Screening of crystals that contain oxygen for a target elastic constant C44

We searched 9 crystals that contain oxygen for a crystal whose elastic constant C44 equals 90.29 GPa to within 3.00 GPa, calculating one candidate at a time with PET-OMAD-S in UPET.

For each candidate, the volume per atom was already available from earlier calculations and is listed here.

```
candidate         structure  volume per atom (Å³)
CdSO4                   I-4                17.823
Ba2CuIO2               R-3m                27.061
LiTaO3                  R3c                10.492
CaWO3      cubic perovskite                12.193
Sr3PbO                Pm-3m                26.785
ZrO2               P4_2/nmc                11.083
SrWO3      cubic perovskite                12.527
NbPbO3     cubic perovskite                13.233
SrHgO2                 R-3m                19.837
```

The choice was guided by earlier results for crystals that contain oxygen, in which a larger volume per atom mostly went with a lower elastic constant C44.

A first calculation for SrHgO2 yielded an elastic constant C44 of 6.27 GPa. The result was too low, so a crystal with a smaller volume per atom was chosen next: LiTaO3, with a volume per atom of 10.492 Å³. It gave 96.69 GPa. Fitting a straight line to the last two points gave a volume per atom of roughly 11.153 Å³ for the target. The candidate nearest to this, ZrO2 (11.083 Å³), gave 40.77 GPa. No further candidate was calculated. Taken together, the results and the search rule indicated volume per atom between 10.492 Å³ and 11.083 Å³ for the wanted crystal, yet no untried candidate had a value there. Of all the results, that of LiTaO3 came closest, with 96.69 GPa.